The aim was to find the biaxial strain in the (110) plane at which the minimum optical phonon frequency of GaAs (zinc blende) reached 241 cm⁻¹, within 1 cm⁻¹. This was done with PBE calculations in VASP. Runs could be performed only at -1.5, -0.75, +0.75 and +1.5 %.

The first value obtained, at +0.75 %, was 246 cm⁻¹.

The value lay above the target, but one run did not indicate the direction of change. A second run at +1.5 % gave 242 cm⁻¹. This met the target within the tolerance, which concluded the search.